At what biaxial strain in the (001) plane does the density of Cu3Pd (Cu3Au type) equal 10.211 g/cm³ to within 0.020 g/cm³? This is determined by PBEsol calculations in VASP. Only the settings -4.5, -3, -1.5 and 0 % can be computed.

The search begins at 0 %, where the value obtained is 10.094 g/cm³. The setting -3 % is chosen next, since the value so far is too low and stretching a crystal usually lowers its density. The calculation at -3 % gives 10.321 g/cm³. Assuming a straight line through the last two results, the target lies near -1.5 %. The run is made at the closest available setting, -1.5 %, and gives 10.198 g/cm³. The result lies within the tolerance, so the search ends here.